**Tuning the mean nearest-neighbour distance of Ca (fcc) through the biaxial strain in the (111) plane**

We searched for the biaxial strain in the (111) plane that gave Ca (fcc) a mean nearest-neighbour distance of 3.802 Å, within 0.002 Å. The calculations used PBE in SIESTA. The answer had to come from runs at -1, 0, +1 and +2 %. Those were the only settings allowed.

The search began at 0 %, which gave 3.841 Å.

So far the result was too high. It is known that stretching a crystal usually moves its atoms apart. That pointed to -1 % as the next setting. The run gave 3.803 Å. That met the tolerance. The search was over after two runs.